Among 10 crystals of space group P3m1, we want the one that reaches an effective hole mass of 0.24 mₑ, within 0.05 mₑ. We compute the effective hole mass with PBE in CP2K, one crystal after another. Before these calculations, we relax the crystal structures with a different method, PBEsol. From earlier calculations we already have the band gap of each candidate, and we put them in a table.

| candidate | band gap (eV) |
|---|---|
| TiSiSn2O8 | 2.907 |
| SiSnC2 | 1.354 |
| MgZnCd4Te4Se2 | 0.564 |
| Mg8SeS7 | 2.624 |
| LaSc3O6 | 3.276 |
| MgZn4O5 | 0.971 |
| ScAl5N6 | 3.071 |
| LaLu3O6 | 3.952 |
| Zn3CdS4 | 1.628 |
| Al4GaInSb6 | 0.316 |

If we look at earlier results for crystals of space group P3m1, a larger band gap mostly comes with a larger effective hole mass. We choose the next candidate with that in mind.

First up is MgZn4O5. It comes out at 0.69 mₑ.

Too high. We move to a smaller band gap and take Al4GaInSb6, whose band gap is 0.316 eV. It gives 0.15 mₑ.

If we draw a straight line through the last two points, the target sits near a band gap of 0.425 eV. The closest remaining candidate is MgZnCd4Te4Se2, at 0.564 eV, and it gives 0.22 mₑ.

This crystal meets 0.24 mₑ, and we need to look no further.